# Target lattice parameter c of ZrHf2TiS8 (P-42m) and the corresponding pressure

The question is at which pressure the lattice parameter c of ZrHf2TiS8 (P-42m) comes to 6.142 Å, within 0.008 Å. It was answered by calculations with LDA using VASP 6.6.1. Results can be obtained at 0, 2.5, 5, 7.5 and 10 GPa, and at no other settings.

Initially, a value of 5.977 Å was obtained at 10 GPa. The result up to this point was too low. This, together with the fact that pressure usually shortens the lattice parameters, led to 5 GPa being calculated next, and 6.051 Å was obtained. A straight line through the last two runs reaches the target at about -1.1 GPa. The nearest available setting, 0 GPa, gave 6.140 Å. With this, the target was reached to within the tolerance after three runs in total.